Target: a volume per atom of 28.3 Å³ (within 0.7 Å³) among 13 crystals that contain selenium. Candidates are calculated one at a time with PBE using VASP. Known values of mean atomic mass for all candidates:

```
candidate             mean atomic mass (u)
MgCd5Se6 (P4/mmm)                     88.3
ZnBe4Se (P4mm)                        30.1
GaSbTeSe2 (P6_3/mmc)                  95.4
Be2Se (P1)                            32.3
Mo3Se (Pm-3n)                         91.7
PbSe (R3m)                           143.1
ZnSe (NiAs type)                      72.2
Be4Se3 (P-43m)                        39.0
Cd4Se (P-4m2)                        105.7
CaSe (CsCl type)                      59.5
RbTlSe (P4/nmm)                      122.9
Na3YbGeSe (P4mm)                      65.6
NbSe2I (P-6m2)                        94.4
```

Earlier results for crystals that contain selenium show that those with a higher mean atomic mass mostly have a larger volume per atom. This trend guides the choice of candidates, and it applies only to crystals that contain selenium.

1. Starting with RbTlSe, the calculated volume per atom is 37.2 Å³.
2. This is too high, so a crystal with a lower mean atomic mass is next: MgCd5Se6, with 88.3 u. It gives 23.3 Å³.
3. Drawing a straight line through the last two results gives a mean atomic mass near 100.7 u. Cd4Se, with 105.7 u, is the closest left and gives 28.3 Å³.

This matches the target of 28.3 Å³ within the tolerance, so the crystal is the one looked for.